Screening crystals of three elements for a given band gap

Which of these 10 crystals of three elements has a band gap of 0.4 eV, within 0.1 eV? To find out, we calculate the band gap candidate by candidate, with PBEsol+D3(BJ) in SIESTA. The crystal structures used here had been relaxed beforehand with PBE.

Each candidate comes with a known mean atomic mass, listed here.

```
candidate,mean atomic mass (u)
Ga4PN3 (P-43m),44.0
GaInO3 (Cm),46.5
Si3Ge3N8 (Pm),29.6
SiGeO4 (P6_3mc),27.5
In3SbAs2 (Imm2),102.7
Ga8P5N3 (I-4m2),47.2
MgPbO2 (P4/nmm),65.9
In2SeS2 (C2),74.5
KInSe2 (I-42d),78.0
AlGa3O6 (R3),33.2
```

Among crystals of three elements, a higher mean atomic mass has mostly gone together with a smaller band gap in earlier results. This helps us decide which candidate to try next.

1. For Si3Ge3N8, the first crystal we calculate, the band gap is 3.1 eV.
2. Since the value is too high, the next candidate should have a higher mean atomic mass. We take In2SeS2, with 74.5 u, which gives 0.0 eV.
3. A linear estimate gives a mean atomic mass of about 68.7 u. Among the remaining candidates, MgPbO2 comes closest at 65.9 u. It gives 1.7 eV.

So the search ends without a match. Taking the results so far together with the rule that guided the search, the crystal we want should have a mean atomic mass between 65.9 u and 74.5 u, yet none of the candidates we have not tried falls in that range. The closest we came was In2SeS2, at 0.0 eV.